Finding the right thickness of a film with (11-20) faces for a chosen mean nearest-neighbour distance in MgZnTe2 (P3m1)

For MgZnTe2 (P3m1), the aim is a mean nearest-neighbour distance of 2.656 Å, within 0.002 Å. The question is what thickness of a film with (11-20) faces gets there, and PBE calculations in VASP 6.6.1 answer it. The search is confined to 4.5, 6.7, 8.9 and 11.2 Å, as these are the only settings at which runs can be made.

To begin with, a calculation at 11.2 Å yields 2.690 Å. With the first run at a limit of the range and its value too high, the remaining candidates all lie on one side. Trying 6.7 Å next gives 2.678 Å. Heading the right way but not yet there, the next calculation goes on to 4.5 Å. It returns 2.655 Å. Close enough: the search is complete.

Here are all of those runs side by side, in the order in which they were carried out.

| thickness (Å) | mean nearest-neighbour distance (Å) |
|---|---|
| 11.2 | 2.690 |
| 6.7 | 2.678 |
| 4.5 | 2.655 |